Which crystal to pick among crystals that contain tin for a target minimum direct gap

Among 11 crystals that contain tin, the task is to find one with a minimum direct gap of 1.84 eV, within 0.06 eV. Candidates were run with LDA in PySCF, one by one. The crystal structures were relaxed beforehand with r2SCAN, a different method from the one used for the values here. For each candidate the mean atomic mass is already known. It is listed here.

```
candidate           structure  mean atomic mass (u)
SrSnO3                 I4/mcm                 50.87
K2SnI6                 P4/mnc                106.48
SiSn3C4                 P-43m                 54.03
SrSnO3       cubic perovskite                 50.87
SnS                      Pnma                 75.38
TiPdSn           half-Heusler                 91.00
KYSn2O6                 Fm-3m                 46.14
KYSn2O6                  Amm2                 46.14
Ba2TiSnO6                Amm2                 53.72
Ge4Sn3Te6Se                Cm                106.52
Sn3N4                   Fd-3m                 58.88
```

Within crystals that contain tin, the mean atomic mass and the minimum direct gap have mostly moved in opposite directions in earlier results: a higher mean atomic mass, a smaller minimum direct gap. That helps decide where to look.

Starting with Ba2TiSnO6, the calculated minimum direct gap is 2.27 eV. That is too high, so a crystal with a higher mean atomic mass comes next: SnS, with a mean atomic mass of 75.38 u. It gives 1.11 eV. Drawing a straight line through the two most recent results gives a mean atomic mass of roughly 61.75 u. Among those left, Sn3N4 (58.88 u) is nearest, and its result is 0.63 eV. Here Sn3N4 moved the result away from the target, against expectation from the rule of thumb. The mean atomic mass alone does not settle it, and we go on. Since the value is too low, the next candidate should have a lower mean atomic mass. That is SiSn3C4, at 54.03 u, and it yields 1.90 eV. So this is the crystal we were after, and no further candidates need checking.